Selecting from crystals that contain phosphorus by volume per atom

Using PBE in VASP, candidates from 13 crystals that contain phosphorus are calculated one after another to find a volume per atom of 31.3 Å³, within 0.5 Å³.

The table below lists the mean atomic mass, already known, for each candidate.

| candidate | mean atomic mass (u) |
|---|---|
| Li3PO4 (Pmn2_1) | 14 |
| InP (WC type) | 73 |
| In2SbP (Pmn2_1) | 96 |
| Zr2Co12P7 (P-6) | 53 |
| CaLi3MnP3 (R-3) | 26 |
| BaPd2AsP (P4mm) | 91 |
| CrP (zinc blende) | 41 |
| Al4SbAsP2 (Pmm2) | 46 |
| Zr3PC (R3c) | 63 |
| Fe3CoNi2P3 (Amm2) | 49 |
| LiCoPO4 (Pnma) | 23 |
| Li3PS4 (I-42m) | 23 |
| In2Fe21P6 (Fm-3m) | 55 |

For crystals that contain phosphorus, earlier results point to a link: a higher mean atomic mass usually comes with a larger volume per atom. The search uses this as a guide. The first candidate is InP, with a volume per atom of 22.1 Å³. Too low. Next comes In2SbP, whose mean atomic mass is higher, at 96 u, and its result is 31.1 Å³. Thus the crystal being looked for is found after two runs.